The task is to find the biaxial strain in the (100) plane at which Mg3AsP (Cmme) has a volume per atom of 22.8 Å³, to within 0.1 Å³. The calculations use PBEsol in SIESTA. Keep in mind that runs exist only for -3, -2, -1 and 0 %, so the answer must be one of these settings.

The search starts at -3 %, and the value there is 21.9 Å³. The value so far is too low. Since stretching a crystal usually gives it more volume, the next setting to try is -2 %, which gives 22.2 Å³.

A straight line through the last two runs reaches the target at about 0.0 %. The nearest available setting is 0 %, which gives 22.8 Å³. This is close enough to 22.8 Å³ to stop, after three runs in total.